## Search of crystals of two elements for a given minimum direct gap

Search across 13 crystals of two elements. Target minimum direct gap: 2.72 eV ± 0.20 eV. Each candidate is run with PBE0 in VASP 6.6.1. Structures were relaxed beforehand with PBE. Available beforehand: mean atomic mass for every candidate.

```
candidate         mean atomic mass (u)
Ge3N4 (P6_3/m)                    39.1
Cs2O (R-3m)                       93.9
BeO (P4_2/mnm)                    12.5
Si7Ge (P-4m2)                     33.7
GaSb (wurtzite)                   95.7
TiO2 (rutile)                     26.6
HgTe (P3_221)                    164.1
GaAs (wurtzite)                   72.3
BaTe (rock salt)                 132.5
GaP (wurtzite)                    50.3
SnC (wurtzite)                    65.4
InSb (wurtzite)                  118.3
GeO2 (P4_32_12)                   34.9
```

Earlier results on crystals of two elements show a trend: where mean atomic mass is higher, minimum direct gap is mostly smaller. Candidates are chosen with this in mind.

Starting with SnC, the minimum direct gap comes out as 2.30 eV. This lies below the target. A crystal with a lower mean atomic mass is tried next: GaP, at 50.3 u. The result is 2.78 eV. The result is close enough to 2.72 eV, so this crystal is the one. Search finished.